We look for the thickness of a film with (001) faces that gives MgO (rock salt) a minimum direct gap of 3.590 eV, within 0.010 eV. Each run is a PBE calculation in Quantum ESPRESSO 7.5. Runs were possible at a fixed set of settings only. These were 4.3, 8.5, 12.8 and 17 Å.

We start at 4.3 Å. The result is 3.292 eV. With 12.8 Å, the value is 3.584 eV. This setting comes next because the first run, at one end of the range, gave a value that was too low. Only one side was left to try. This is close enough to the target of 3.590 eV. The search stops after two runs.